## Biaxial strain in the (001) plane and the maximum zone-centre phonon frequency without LO shift of ScInN2 (C2/m)

This search looked for the biaxial strain in the (001) plane that brought the maximum zone-centre phonon frequency without LO shift of ScInN2 (C2/m) to 590.9 cm⁻¹, within 1.0 cm⁻¹, using PBEsol calculations in the unnamed code. Only -2.25, -1.5, -0.75 and 0 % were available as settings for the runs.

At -2.25 %, the first result was 609.2 cm⁻¹. Starting from an extreme setting gave a value that was too high. With every remaining setting on one side, -0.75 % was tried next, and the result was 590.7 cm⁻¹. Since this lay within the tolerance, the search was complete.